At what strain along [0001] under uniaxial stress does the minimum direct gap of ZnCdSeS (P3m1) come to 1.54 eV? A result within 0.01 eV is accepted, and each run is made with HSEsol in VASP 6.6.1. The crystal structures had been relaxed with PBEsol before these calculations were made. Calculations can be carried out at the following settings only: 0, +1.2, +2.4 and +3.6 %.

At 0 %, the calculation yields 1.61 eV.
The first run is made at an extreme setting and yields a value that is too high. The remaining settings all lie on one side of it, so +1.2 % is chosen next. The result is 1.53 eV.
This value is accepted, as it lies within the tolerance of the target.
By interpolation between the runs, a value of exactly 1.54 eV is estimated at approximately +1.05 %.